At what biaxial strain in the (0001) plane does the density of ScInN2 (R-3m) come to 6.211 g/cm³, within 0.020 g/cm³? This is answered by calculations with MACE-MPA-0, carried out in MACE 0.3.16. The settings covered by the runs are -2, -1, 0, +1 and +2 %. No other settings can be checked with this data.

The first setting tried is -1 %, and the result is 6.497 g/cm³.
We know that stretching a crystal usually lowers its density. With the value so far too high, the next run is placed at 0 %. It gives 6.405 g/cm³.
Drawing a straight line through the last two results puts the target near +2.1 %. The closest setting that can be used is +2 %, and it gives 6.222 g/cm³.
Since this falls within the tolerance, the search is complete.